Choosing the biaxial strain in the (010) plane at which AlCu3 (Pmmn) attains a required volume per atom

At which biaxial strain in the (010) plane does the volume per atom of AlCu3 (Pmmn) reach 12.396 Å³, to within 0.010 Å³? Calculations with PET-OMat-S in UPET are used to find out. Runs are possible at -0.5, 0, +0.5 and +1 % and at no other settings.

We begin at +1 %, which gives 12.494 Å³. The current value is too high. It is known that stretching a crystal usually gives it more volume, so the appropriate next step is 0 %, for which the value is 12.355 Å³. From the last two runs, a linear estimate places the target near +0.29 %. The run at +0.5 %, the nearest available, yields 12.419 Å³. The target of 12.396 Å³ lies between the results for 0 % and +0.5 %, which are neighbouring settings, yet neither result falls within the tolerance. The closer of the two is +0.5 %, with 12.419 Å³. A straight line between the two results reaches the target at about +0.32 %.